# Screening crystals that contain cadmium for a target minimum direct gap

The goal is a minimum direct gap of 3.22 eV, within 0.10 eV, among 10 crystals that contain cadmium. The candidates are calculated one by one with PBE in GPAW.

The table below collects the mean nearest-neighbour distance for every candidate, taken from earlier calculations.

```
candidate	mean nearest-neighbour distance (Å)
Al2CdSe4 (spinel)	2.602
Mg3CdO4 (Pm-3m)	2.218
Mg3ZnCd2Se3S3 (Cm)	2.480
CdSO4 (Pmn2_1)	1.625
Cd2PbF6 (I4/mmm)	2.413
ZnCd3Se2S2 (P3m1)	2.538
CdHg5Se6 (C2)	2.550
CaCdAsI (Pmm2)	2.780
ZnCdPb6Se8 (P2/m)	2.867
Mg3Cd3Te2SeS3 (P31m)	2.557
```

Since earlier results for crystals that contain cadmium show that those with a larger mean nearest-neighbour distance mostly have a smaller minimum direct gap, we let the mean nearest-neighbour distance guide which candidate comes next. For CdHg5Se6, the first candidate, the calculation yields 0.86 eV. Below target. The next choice is CdSO4, with a smaller mean nearest-neighbour distance of 1.625 Å. Its result is 3.25 eV. This is the crystal we were looking for, so the search ends here, after two runs.